Our target is a density of 8.621 g/cm³ for Zr5Hf2CN6 (Cm), within 0.030 g/cm³. We vary the biaxial strain in the (001) plane and calculate each setting with PET-OMat-S in UPET 0.3.1. At present the workflow accepts just the settings -2.4, -1.2, 0, +1.2 and +2.4 %.

Our first run uses 0 % and returns 8.880 g/cm³.

The current value is too high, and stretching a crystal usually lowers its density. The next run therefore uses +1.2 % and returns 8.746 g/cm³.

A straight line through the last two runs reaches the target at about +2.3 %. The nearest available setting is +2.4 %, and it gives 8.611 g/cm³.

This is within the tolerance, so the search ends.